We want to find the pressure at which CuAgSn (I4mm) has a lattice parameter c of 8.4535 Å, allowing a tolerance of 0.0070 Å. The calculations use PBE in SIESTA. We were able to run the calculations at 0, 4, 8 and 16 GPa, and at no other settings.

At 0 GPa, the starting point, the result is 8.5975 Å. Because pressure usually shortens the lattice parameters, a result that is too high tells us which side of the range to try next. We therefore choose 8 GPa and obtain 8.5267 Å. Drawing a straight line through the two most recent points gives roughly 16.3 GPa for the target. The closest setting we can use is 16 GPa, and it yields 8.4487 Å. Since this matches the target of 8.4535 Å within the tolerance, no further runs are needed.

The table below lists all runs described above, in the order in which they were made.

| pressure (GPa) | c (Å) |
|---|---|
| 0 | 8.5975 |
| 8 | 8.5267 |
| 16 | 8.4487 |